We ask at which pressure the lattice parameter c of Ga2In2SbAs2P (C2) reaches 5.915 Å, within 0.010 Å, and answer this with calculations using PBE+D3 in CP2K. We restrict the runs to 0, 2, 4 and 6 GPa, and no intermediate settings are computed.

The search starts at 0 GPa, where the result is 6.013 Å. The value so far is too high. Since pressure usually shortens the lattice parameters, the search moves to 2 GPa, which gives 5.947 Å.

The last step helps but does not reach the target. Moving on to 6 GPa yields 5.843 Å. The two most recent runs define a straight line that meets the target at about 3.2 GPa. The run at 4 GPa, the nearest available setting, gives 5.892 Å. No available setting meets the target. The target of 5.915 Å lies between the results for 2 GPa and 4 GPa, which are neighbours, and 4 GPa comes closest with 5.892 Å. Linear interpolation between them places the target near 3.2 GPa.

The table below lists every run described above, in the order in which it was made.

```
pressure (GPa)  c (Å)
0               6.013
2               5.947
6               5.843
4               5.892
```